To find out at which thickness of a film with (010) faces the electron affinity of Zn2CdO3 (Imm2) equals 4.90 eV to within 0.04 eV, a series of PBEsol calculations was run in GPAW 26.7.0. Only the settings 5, 10, 15 and 20 Å were available for the runs.

The first run, at 10 Å, gives 5.39 eV. The result is above the target, but with only one run it is not clear in which direction to change the setting, so I ran a second calculation at 15 Å, giving 5.56 eV.

Because the last step was in the wrong direction, 5 Å, on the opposite side, was tried next, and it gives 4.92 eV. As this falls within the allowed deviation from 4.90 eV, the search stopped here, having taken three runs in total.